### A search among crystals that contain lithium for a given minimum direct gap

We calculate the minimum direct gap of 13 crystals that contain lithium one after the other with WC in GPAW, until a value lies within 0.09 eV of 3.60 eV. Earlier calculations give the formation energy of each candidate, listed below.

| candidate | structure | formation energy (eV/atom) |
|---|---|---|
| LiZnN | half-Heusler | -0.31 |
| LiInSe2 | P-4m2 | -0.83 |
| Li2AgPSe4 | I-42m | -0.51 |
| LiH | rock salt | -0.43 |
| LiIn2AgS4 | I-4 | -0.69 |
| LiAlS2 | P3m1 | -1.15 |
| Li2TaNbO6 | R3 | -2.70 |
| LiMgSb | P6_3mc | -0.52 |
| Li2NbBiO6 | R3 | -1.94 |
| LiSbS2 | P3m1 | -0.60 |
| Li2NbVO6 | R3 | -2.47 |
| LiBeSb | P6_3mc | -0.29 |
| LiZnSb | P6_3mc | -0.38 |

Earlier results for crystals that contain lithium show that those with a higher formation energy mostly have a smaller minimum direct gap. This guides the choice of candidates.

1. Candidate 1, LiInSe2, yields 1.16 eV.
2. Since the value is below the target, the next candidate has a lower formation energy: Li2TaNbO6 at -2.70 eV/atom, giving 3.58 eV.

With this result the crystal in question is found, after two runs.